Which of 13 germanium-doped crystals has a substitution energy of 0.7 eV, to within 0.1 eV? To answer this, the substitution energy is calculated candidate by candidate with PBEsol, using the unnamed code.

Values of the change in volume per atom from earlier calculations are available for all candidates and are listed below.

| candidate | crystal structure | defect | change in volume (%) |
|---|---|---|---|
| CaSb2 | Cmcm | Ge-doped, cell of 24 atoms | −1.0 |
| RuWSi | P-62m | Ge-doped, cell of 27 atoms | 0.6 |
| ZnSi2SnO7 | C2 | Ge-doped, cell of 33 atoms | 1.4 |
| TiNiSi | Pnma | Ge-doped, cell of 24 atoms | 0.7 |
| Pd5SnP | P4/mmm | Ge-doped, cell of 28 atoms | −1.0 |
| LaFeBi2O6 | R3 | Ge-doped, cell of 30 atoms | −3.6 |
| GaAs | Pa-3 | Ge-doped, cell of 32 atoms | −0.3 |
| MgSe | wurtzite | Ge-doped, cell of 48 atoms | 0.6 |
| Al3InN4 | P3m1 | Ge-doped, cell of 32 atoms | 0.7 |
| ThTc2Si2 | I4/mmm | Ge-doped, +1.6% biaxial strain in the (001) plane, cell of 25 atoms | 0.5 |
| AlIn3B2Sb6 | C222 | Ge-doped, cell of 24 atoms | −2.1 |
| In8As5N3 | I-4m2 | Ge-doped, cell of 32 atoms | 0.0 |
| BeSnAs2 | I-42d | Ge-doped, cell of 32 atoms | −1.3 |

Since earlier results for germanium-doped crystals show a higher substitution energy mostly accompanying a larger change in volume per atom, this relation serves as a guide in the search.

As the first candidate we take Ge-doped LaFeBi2O6. Its substitution energy comes out at 0.2 eV. Because the last result is too low, we move to Ge-doped AlIn3B2Sb6, whose change in volume per atom of −2.1 % is larger. The calculation yields 0.2 eV. To raise the value toward the target, a crystal with a larger change in volume per atom is chosen next: Ge-doped BeSnAs2, at −1.3 %, which gives 0.1 eV. The result for Ge-doped BeSnAs2 moved away from the target, contrary to the rule of thumb, so the change in volume per atom is evidently not the only factor. The search continues nonetheless. Since the result lies below the target, we turn to a crystal with a larger change in volume per atom, namely Ge-doped CaSb2 at −1.0 %. It gives 0.3 eV. By a straight line through the last two results, the target lies near a change in volume per atom of −0.4 %. Ge-doped GaAs comes closest among the rest (−0.3 %) and gives 0.7 eV. This lies within the tolerance around the target of 0.7 eV, so this crystal is the one sought, found after five runs.